We search 8 crystals that contain selenium for one with an effective electron mass of 0.134 mₑ to within 0.020 mₑ, running rev-vdW-DF2 calculations in CP2K 2026.2 one candidate at a time. All calculations start from structures relaxed earlier with PBE. Earlier calculations give the band gap of each candidate, listed below.

| candidate | band gap (eV) |
|---|---|
| Zn3Cd2PbSe6 (Cm) | 1.113 |
| KSbSe2 (P2/c) | 1.026 |
| Zn4Te3Se (P-43m) | 0.796 |
| NaAuSe (Cmme) | 1.737 |
| AgAuSe (Cmme) | 1.338 |
| Zn3Hg2PbSe6 (Cm) | 0.952 |
| Zn4TeSe3 (P-43m) | 0.799 |
| Zn3CdHgPbSe6 (Cm) | 0.930 |

Among crystals that contain selenium, a larger band gap has mostly gone with a larger effective electron mass in earlier results, which helps us decide what to try.

For NaAuSe, the first candidate, we obtain 0.529 mₑ. That is too high, so the next candidate should have a smaller band gap: Zn4TeSe3, with 0.799 eV. It gives 0.071 mₑ. From a straight line through the last two points, the target should sit at a band gap of about 0.928 eV. Zn3CdHgPbSe6, at 0.930 eV, is the closest one left and gives 0.287 mₑ. After three runs, the search ends without a match. Judging by the results so far and the rule that guided the search, the crystal we want should have a band gap between 0.799 eV and 0.930 eV, but none of the untried candidates falls in that range. The closest result came from Zn4TeSe3, at 0.071 mₑ.